We look for the biaxial strain in the (111) plane at which the minimum direct gap of ZnS (zinc blende) equals 3.276 eV, allowing a tolerance of 0.008 eV. The answer comes from calculations with HSE06@PBE in GPAW. All structures were first relaxed with PBEsol. Only then were the listed properties calculated, with a different method. The runs were limited to -1, -0.5, 0, +0.5 and +1 %, and any answer has to be chosen from among these settings.

The first run, at 0 %, gives 3.413 eV. Too high so far. A second point is needed to see the direction, and the run at +1 % gives 3.276 eV. This meets the target within the tolerance, and the search stops after two runs.